### Finding the thickness of a film with (010) faces at which SrW2O6 (C2/m) reaches a given minimum direct gap

At what thickness of a film with (010) faces does the minimum direct gap of SrW2O6 (C2/m) reach 2.65 eV, to within 0.06 eV? We answer this with calculations using LDA in VASP 6.6.1. We start from structures that had already been relaxed with HSE06. Runs are available only at 4.4, 8.8, 13.2 and 17.6 Å, and no intermediate settings may be used.

We begin at 17.6 Å and obtain 1.44 eV. The value from the first run, made at an extreme setting, is too low. Because no setting lies further out on that side, the search must turn toward the others, and the next run, with 13.2 Å, gives 1.46 eV. The last step went the right way but not far enough, so we continue further to 4.4 Å. This gives 2.69 eV. This is within the tolerance of the target, so the search ends here.